**Adjustment of biaxial strain in its plane to meet an electron affinity specification for SbAsTe2Se (single layer)**

Target: an electron affinity of 4.463 eV for SbAsTe2Se (single layer), within 0.050 eV. The setting varied is biaxial strain in its plane, and the electron affinity is calculated with PBEsol using VASP. Only the following settings can be checked: 0, +1.5, +3 and +6 %.

Run 1 was made at 0 % and gave 4.233 eV.

Run one was made at the end of the range and returned too low a value. That leaves settings on one side only. +3 % comes next and gives 4.734 eV.

On a linear estimate the target lies at about +1.4 %. Running at the nearest available setting, +1.5 %, yields 4.493 eV.

That meets the target: at +1.5 %, the result is 4.493 eV, after three runs in total.